### Matching a required Fermi velocity within a set of crystals that contain scandium

Which of 12 crystals that contain scandium reaches a Fermi velocity of 5.091 ×10⁵ m/s, within 0.100 ×10⁵ m/s, is settled by calculation. With PW91 in SIESTA 5.4.2, the candidates are treated one at a time.

We begin from the mean nearest-neighbour distance of the candidates, available from earlier calculations and listed below.

```
candidate	mean nearest-neighbour distance (Å)
ScZnAlPd (F-43m)	2.7643
ScS (rock salt)	2.6073
Li2Sc (I4/mmm)	2.8847
MgSc2Al (Heusler)	3.0072
ScGaAs2 (R-3m)	2.7357
ScH2 (fluorite)	2.0659
ScGaP2 (R-3m)	2.6242
ScAg2 (I4/mmm)	2.9145
ScCu2 (I4/mmm)	2.6712
Sc2V (P-6m2)	2.8572
ScAg (CsCl type)	2.9686
ScAu2 (I4/mmm)	2.8838
```

Earlier results for crystals that contain scandium show that those with a larger mean nearest-neighbour distance mostly have a lower Fermi velocity. This guides the choice of the next candidate. First we calculate ScAu2, which gives 5.753 ×10⁵ m/s. The result lies above the target. We therefore turn to a crystal with a larger mean nearest-neighbour distance, namely MgSc2Al (3.0072 Å), and obtain 3.100 ×10⁵ m/s. A linear estimate from the last two results places the target near a mean nearest-neighbour distance of 2.9146 Å. The closest candidate left is ScAg2, with 2.9145 Å. It yields 5.121 ×10⁵ m/s. Since the result is within the tolerance, the search has found its crystal.